Which pressure puts the minimum direct gap of Mg2SiO4 (I4/mmm) at 4.376 eV, within 0.020 eV? Calculations with PBE in FLEUR settle it. Runs are only available at 0, 2.5, 5 and 10 GPa.

I started at 0 GPa and got 4.260 eV. The value from the first run, at the edge of the available settings, is too low. That leaves one direction only, and 5 GPa gives 4.479 eV. Drawing a straight line through the last two results gives about 2.6 GPa. At 2.5 GPa, the closest setting, the result is 4.372 eV. That meets the target of 4.376 eV within the tolerance, so no further runs are needed.